Goal: a mean nearest-neighbour distance of 2.390 Å ± 0.010 Å among 10 crystals that contain nickel. Candidates are calculated one by one (PBE, GPAW 26.7.0). Already available for all candidates is the mean atomic mass:

```
candidate         structure  mean atomic mass (u)
NiCuAg2Au4Sn4          C2/m                133.39
Ni4Te3Se              P-6m2                 87.07
BaNi2As2               C2/m                 80.91
Cs2Ni3Se4              Fmmm                 84.20
Ni4Si3Ge                 R3                 48.96
ScNiBi         half-Heusler                104.21
NiRhMo6                Pm-3                 92.16
YFeNi4Se8             F-43m                 72.24
FeNiB                  Fmmm                 41.78
LuNiSb         half-Heusler                118.47
```

In earlier results for crystals that contain nickel, mean atomic masses and mean nearest-neighbour distances mostly rise together, a higher mean atomic mass going with a larger mean nearest-neighbour distance. This guides the choice.

The first run, for NiRhMo6, gives 2.522 Å.

Above the target, so a lower mean atomic mass is needed: YFeNi4Se8, at 72.24 u, gives 2.470 Å.

Too high. Next is Ni4Si3Ge, whose mean atomic mass is lower (48.96 u). Result: 2.388 Å.

This is the crystal sought. The search took three runs.